Problem: determine the biaxial strain in the (100) plane that gives RuSb2 (Pnnm) an in-plane stress of 1.292 GPa ± 0.300 GPa. Method: PET-OMat-S, as run in UPET 0.3.1. Only the settings -1.5, -0.75, +0.75 and +1.5 % can be computed.

The first run, at +1.5 %, gives 2.458 GPa. So far the value is too high. It is known that more stretching needs more tensile stress. The search therefore moves to -0.75 %, with the result -1.467 GPa. A straight line through the last two runs reaches the target at about +0.83 %. The nearest available setting is +0.75 %, which gives 1.205 GPa. This agrees with the target of 1.292 GPa to within the tolerance, which ends the search after three runs.

In order of execution, the runs described above are as follows.

```
strain (%)  in-plane stress (GPa)
1.5                         2.458
-0.75                      -1.467
0.75                        1.205
```